**Share of Sc replaced by Al as a handle on the lattice parameter b of YSc5N6 (P2/m)**

What we want is the share of Sc replaced by Al at which YSc5N6 (P2/m) has a lattice parameter b of 3.0504 Å, give or take 0.0100 Å. To find it, we run PBE calculations in VASP 6.6.1. Here the choice is fixed in advance: a run is possible at 0, 40, 60, 80 and 100 % and at no other setting.

At 40 %, the first calculation comes out at 3.1745 Å. The result is too high. To find out which way to go, we need a second point, taken at 0 %, and it comes out at 3.2445 Å. We stepped away from the target there. On the other side, at 80 %, the result is 3.0462 Å. So we are within the tolerance of the target and can stop here.